# Finding the biaxial strain in the (001) plane that gives ScNi (CsCl type) a chosen volume per atom

We look for the biaxial strain in the (001) plane that gives ScNi (CsCl type) a volume per atom of 14.74 Å³, within 0.05 Å³, using PBEsol calculations in VASP 6.6.1. The available runs cover -3, -1.5, 0, +1.5 and +3 % and nothing in between.

Starting from 0 %, the calculation gives 15.25 Å³.

It is known that stretching a crystal usually gives it more volume. With the current value too high, the search moves to −3 % and obtains 14.75 Å³.

This result falls inside the tolerance, and the search stops here.